Using GPAW 26.7.0 with MS2, we change the pressure for SnTe (CsCl type) until its Fermi velocity lies within 0.1 ×10⁵ m/s of 8.9 ×10⁵ m/s. All crystal structures had been relaxed with r2SCAN before these calculations. You can run the calculation at 0, 2, 4 and 8 GPa, but at no other setting.

We start at 0 GPa and obtain 7.6 ×10⁵ m/s. With the starting setting at one end of the range giving too low a value, all remaining candidates lie on one side. Running 4 GPa gives 8.9 ×10⁵ m/s. That meets the target 8.9 ×10⁵ m/s within the tolerance. Search complete after two runs.